At which thickness of a film with (100) faces does the surface energy of TaAs2 (C2/m) come to 1.741 J/m², within 0.003 J/m²? We answer this with calculations using PBEsol in VASP. The setup permits runs at 4.1, 8.1, 12.2 and 16.2 Å. No intermediate or further settings enter the calculation.

We begin with a run at 12.2 Å. It gives 1.732 J/m². The result falls short of the target. We test 4.1 Å to learn which way the value moves and get 1.302 J/m². Wrong direction. The next run goes to 16.2 Å, on the opposite side, and returns 1.740 J/m². With this result inside the tolerance around the target of 1.741 J/m², the search concludes after three runs.